We used FLEUR with WC to work out which strain along [001] under uniaxial stress gave GeSnO4 (Cmmm) a band gap of 0.497 eV, allowing 0.010 eV either way. The geometries came from an earlier relaxation with PBE. Only the settings 0, +1, +2 and +3 % are admissible for the calculations.

To begin with we ran at 0 %, and the result was 0.571 eV. That first run, at the outermost setting, gave a value that was too high. Nothing lay past it, so we went the other way to +1 %, and the result was 0.497 eV. This result was close enough to the target of 0.497 eV, and the search ended after two runs.